**Density of Ti4AlN3 (P6_3/mmc) as a function of biaxial strain in the (0001) plane**

We search for the biaxial strain in the (0001) plane that brings the density of Ti4AlN3 (P6_3/mmc) to 4.933 g/cm³. The tolerance is 0.020 g/cm³. All runs use MACE-MPA-0 in MACE. We can run at -2.4, -1.2, 0, +1.2 and +2.4 %. No other settings are possible.

The search begins with a run at 0 %, which gives 4.777 g/cm³.

So far the result is too low. Since stretching a crystal usually lowers its density, the next run uses −1.2 %. The result is 4.856 g/cm³.

A straight line through the last two runs reaches the target at about −2.4 %. The nearest available setting is −2.4 %. It gives 4.939 g/cm³.

The tolerance is met, so the search ends. It took three runs in total.